At what thickness of a film with (001) faces does the band gap of CaF2 (Pnma) reach 6.80 eV, to within 0.04 eV? This question is addressed here by calculations with LDA in VASP 6.6.1. The structures used here are those obtained from a previous relaxation with PBEsol. The set of settings at which calculations were possible is limited to 3.5, 7, 10.4 and 13.9 Å.

Calculated at 10.4 Å, the value is 6.65 eV.

The result falls short of the target, but one run alone does not show which way to move. A second run at 7 Å gives 6.82 eV. The result is therefore within the tolerance, and the search concludes.